The task is to find the biaxial strain in the (0001) plane at which Ti2TaAlC2 (P6_3/mmc) has a mean nearest-neighbour distance of 2.224 Å, within 0.001 Å. For this, calculations are made with PBEsol in GPAW. Calculations can be run only at the following settings: -3.6, -2.4, -1.2 and 0 %.

A value of 2.205 Å is found in the first run, which is made at -3.6 %. So far the result is too low. It is known that stretching a crystal usually moves its atoms apart. Accordingly, -1.2 % is tried next, and 2.225 Å is obtained. The difference from the target, 2.224 Å, is now within the tolerance, so the search can be ended. For exactly 2.224 Å, a setting of about -1.32 % would be needed, if the runs are interpolated.